In this part we want to find the pressure at which the lattice parameter a of Cu3Au4PdSn4 (C2/m) reaches 5.7088 Å, within 0.0100 Å. To answer this we ran calculations with r2SCAN in the unnamed plane-wave code. Our choice was restricted to the settings we could actually run, which were 0, 1.5, 3 and 6 GPa.

The run at 0 GPa comes out at 5.8072 Å. So far the value is too high. We know that pressure usually shortens the lattice parameters, so the next step was 3 GPa, which gave 5.7411 Å. The last step went the right way but not far enough, so we went on to 6 GPa. It gives 5.6863 Å. So the search ends without a match. The results for the neighbouring settings 3 GPa and 6 GPa bracket 5.7088 Å, but both are outside the tolerance. We report 6 GPa, which is closest with 5.6863 Å. A straight-line estimate between the two gives about 4.8 GPa.